The task is to find which of 10 lithium vacancies has a defect formation energy of 1.31 eV, within 0.04 eV. The defect formation energy is calculated for one candidate at a time, with PBEsol in VASP 6.6.1. For each candidate, the outward shift of the neighbours is known from previous calculations. The table collects these values.

| candidate | crystal structure | defect | mean outward shift of neighbours (Å) |
|---|---|---|---|
| Li2Si | R-3m | Li vacancy (11-fold site), cell of 23 atoms | -0.1 |
| RbLiSe | P4/nmm | Li vacancy, cell of 23 atoms | 0.1 |
| Li2InAg | F-43m | Li vacancy (next to 4 In and 4 Li), cell of 31 atoms | -0.1 |
| LiGa2Cd | P2/m | Li vacancy (site 2 of 2), cell of 23 atoms | -0.1 |
| LiAl2Ir | Heusler | Li vacancy, cell of 31 atoms | -0.1 |
| Li6BiSb | R-3m | Li vacancy (next to 1 Bi, 10 Li and 3 Sb), −0.5% biaxial strain in the (0001) plane, cell of 31 atoms | -0.2 |
| Li4Mg2SiSn | Cmm2 | Li vacancy (site 1 of 5), cell of 31 atoms | -0.3 |
| Li15Si4 | I-43d | Li vacancy (13-fold site), cell of 37 atoms | 0.0 |
| Li2O | R-3m | Li vacancy, +1.6% biaxial strain in the (111) plane, cell of 23 atoms | 0.1 |
| LiFeP | P4/nmm | Li vacancy, cell of 23 atoms | 0.0 |

The candidates are lithium vacancies. For such lithium vacancies, earlier results link a larger outward shift of the neighbours with a higher defect formation energy in most cases. The choice relies on this link.

A first calculation for the Li vacancy in LiAl2Ir gives 0.70 eV. The result is too low. Next comes the Li vacancy in Li15Si4, with a larger outward shift of the neighbours of 0.0 Å. Its value is 1.33 eV. This is the crystal sought. The search is complete.